A shear modulus of 66.39 GPa, with a tolerance of 2.00 GPa, is to be found among 8 crystals that contain calcium. Each candidate is calculated separately with PBEsol in VASP. For each candidate, mean nearest-neighbour distance is already known from earlier calculations and is listed here:

```
candidate         structure  mean nearest-neighbour distance (Å)
SrCaZr2O6              Cmmm                                2.171
CaPb3S4               Pm-3m                                2.924
CaZnO2               P4/mmm                                2.262
CaMgAl4O8             F-43m                                1.948
Ca4Te3S               Pm-3m                                3.081
Ca6Sb2AsN             Fm-3m                                2.660
CaSnTe2              P4/mmm                                3.150
CaCuH3     cubic perovskite                                1.931
```

Since earlier results for crystals that contain calcium show that a lower shear modulus is mostly found together with a larger mean nearest-neighbour distance, the candidates were chosen accordingly.

Starting with Ca6Sb2AsN, a value of 33.26 GPa is found. This is too low, so a crystal with a smaller mean nearest-neighbour distance is taken next: CaMgAl4O8, with a mean nearest-neighbour distance of 1.948 Å. It gives 66.87 GPa. This crystal meets the tolerance and is the one that was looked for.